# A crystal with the chosen formation energy among crystals of 5 elements

Goal: a formation energy of -3.134 eV/atom, within 0.100 eV/atom, among 12 crystals of 5 elements. The formation energy comes from r2SCAN calculations in the unnamed plane-wave code, one candidate at a time. Earlier calculations provide the mean nearest-neighbour distance for all candidates, listed here.

```
candidate       structure  mean nearest-neighbour distance (Å)
HfTiNbVO8              Cm                               1.9599
ZrHfTi2Pb4O12        I4mm                               2.0608
CoNiPdRuSi8           R3m                               2.3468
BaLiPrTeO6          F-43m                               2.1102
CdCu2SnSe2S2         Fmm2                               2.3875
ScIn4SbAs5N          P3m1                               2.5334
MgCu2SiSe3S            Cm                               2.2790
BaSrZrTiO6       P4_2/mmc                               2.1604
Cd2Cu4Si2Te7Se         P1                               2.5300
ZnAu2SnSe3S            Cm                               2.4318
LiTiSnBiO6             R3                               2.0191
Ti2V2Si4As3P         I4mm                               2.5293
```

The choice is guided by earlier results for crystals of 5 elements. In these, crystals with a larger mean nearest-neighbour distance mostly also have a higher formation energy.

1. I start with ZrHfTi2Pb4O12, which gives -2.625 eV/atom.
2. The result is above the target. I turn to a crystal with a smaller mean nearest-neighbour distance, HfTiNbVO8 (1.9599 Å), which gives -3.143 eV/atom.

This is the crystal that was looked for, so the search ends here.